## Reaching a chosen in-plane stress in AgHgPd2 (C2/m) by adjusting biaxial strain in the (010) plane

At which biaxial strain in the (010) plane does the in-plane stress of AgHgPd2 (C2/m) reach -2.148 GPa, within 0.300 GPa? To answer this, calculations with MACE-MPA-0 in MACE are run at several settings. A run is possible at each of -2, -1, +1 and +2 %, and these are the only settings we can use.

We begin at +2 %, where the calculation yields 3.134 GPa. The result up to this point is too high. It is known that more stretching needs more tensile stress, so the setting has to be shifted accordingly, and with +1 % the calculation gives 1.573 GPa. A straight line through the last two runs reaches the target at about -1.4 %. The nearest available setting is -1 %, and there the result is -1.516 GPa. Moving further in the same direction, to -2 %, follows from the last step having come up short. The result there is -2.941 GPa. Between the neighbouring settings -2 % and -1 % the result passes the target of -2.148 GPa, but neither of them lands within the tolerance. The search therefore stops here, with -1 % as the closest setting at -1.516 GPa. Drawing a straight line between the two results, one would expect to hit the target at about -1.4 %.

To close this part, the table below summarizes every run in the sequence in which it was carried out.

| strain (%) | in-plane stress (GPa) |
|---|---|
| 2 | 3.134 |
| 1 | 1.573 |
| -1 | -1.516 |
| -2 | -2.941 |